A target band gap among crystals of space group Cm that contain chlorine

We search 10 crystals of space group Cm that contain chlorine for one with a band gap of 2.33 eV, within 0.09 eV. One candidate at a time is calculated with HSE06@PBE in GPAW. The structures used here are not relaxed with the same method. They were relaxed earlier with PBE. Below, the candidates are listed together with their mean atomic mass, which is known beforehand.

| candidate | mean atomic mass (u) |
|---|---|
| Rb2Sn4Br5Cl5 | 76.41 |
| Cs2Sn4Br5Cl5 | 82.34 |
| Cs4NbBiBr9Cl3 | 92.17 |
| Ag10P2S8ICl3 | 67.93 |
| Ag10P2S8I3Cl | 75.55 |
| K4P3Cl3 | 35.57 |
| Bi3SbPClO4 | 87.91 |
| Bi2Sb2PClO4 | 79.19 |
| Ba3SrCl4O2 | 67.34 |
| Cs4NbBiBr3Cl9 | 77.35 |

For crystals of space group Cm that contain chlorine, earlier results give a useful rule: when the mean atomic mass is higher, the band gap is mostly smaller. The choice below follows this rule.

Candidate 1 is Cs4NbBiBr3Cl9, with a calculated band gap of 1.79 eV.

This is too low, so the next candidate should have a lower mean atomic mass. We take Ba3SrCl4O2, whose mean atomic mass is 67.34 u. It gives 5.00 eV.

Linear estimate from the last two results: mean atomic mass about 75.67 u. The nearest remaining candidate, Ag10P2S8I3Cl at 75.55 u, gives 2.25 eV.

This result is within the tolerance, so this is the crystal being sought.